This search goes through 13 films that contain arsenic to find a density of states near the Fermi level of 0.17 states/eV per atom, within 0.03 states/eV per atom. We calculate the density of states near the Fermi level with PBEsol in GPAW 26.7.0 for one crystal at a time. Earlier calculations give the mean nearest-neighbour distance of each candidate, as the following table lists.

```
candidate       crystal structure                    film  mean nearest-neighbour distance (Å)
Co2AsP(010)                Pmn2_1                  15.6 Å                                 2.23
FeNiAs2(11-20)                  –  7 Å, Fe at the surface                                 2.35
TaGaAs(001)                    C2                  18.0 Å                                 2.59
SbAs(0001)                      –  7 Å, As at the surface                                 2.80
LiZrSiAs(100)              P4/nmm                   5.4 Å                                 2.57
Ru3AsP2(100)                    –  8 Å, As at the surface                                 2.36
ZrCuSiAs(100)              P4/nmm                   7.3 Å                                 2.48
BaCu2AsP(101)                   –   8 Å, P at the surface                                 2.49
BiAs(100)                    C2/m                  10.8 Å                                 2.70
Al2GaAs3(001)                Immm                   5.6 Å                                 2.59
GaNi2As(100)               Pmn2_1                   3.4 Å                                 2.33
YAs(001)                rock salt                  11.7 Å                                 2.83
BaAg2As2(100)              I4/mmm                   9.0 Å                                 2.72
```

Earlier results for films that contain arsenic show that those with a larger mean nearest-neighbour distance mostly have a lower density of states near the Fermi level, and this guides the choice of the next candidate.

Starting with YAs(001), we find a density of states near the Fermi level of 0.10 states/eV per atom. This is too low, so the next candidate has a smaller mean nearest-neighbour distance: SbAs(0001), with 2.80 Å. It gives 0.18 states/eV per atom. This crystal is therefore the one the search looks for.